## Finding the pressure that gives Si5SnC6 (C2) a target volume per atom

At which pressure does the volume per atom of Si5SnC6 (C2) come to 10.382 Å³, within 0.050 Å³? Calculations with PET-OMat-S in UPET 0.3.1 answer the question. Runs exist only at the following settings: 0, 5, 10, 15 and 20 GPa.

At 10 GPa, the first calculation yields 10.794 Å³. Because the value is too high and pressure lowers the volume per atom, the search chooses 20 GPa next. That run returns 10.373 Å³. The result is close enough to the target, and no further run is needed. Interpolated between the runs, exactly 10.382 Å³ corresponds to about 19.79 GPa.